**Tuning the transverse strain of ZrTiSiGe (Pmm2) by strain along [100] under uniaxial stress**

Find the strain along [100] under uniaxial stress at which ZrTiSiGe (Pmm2) has a transverse strain of -0.490 %, within 0.100 %. The runs use PBEsol in Quantum ESPRESSO. The available settings are limited to -3, -1.5, +1.5 and +3 %.

A first run at -1.5 % yields 0.496 %.

Because a crystal that is stretched in one direction usually shrinks across it, a result that is too high calls for +1.5 % next. It gives -0.497 %.

This is within the tolerance, and the search stops here, after two runs.

An interpolation between the runs gives about +1.48 % for exactly -0.490 %.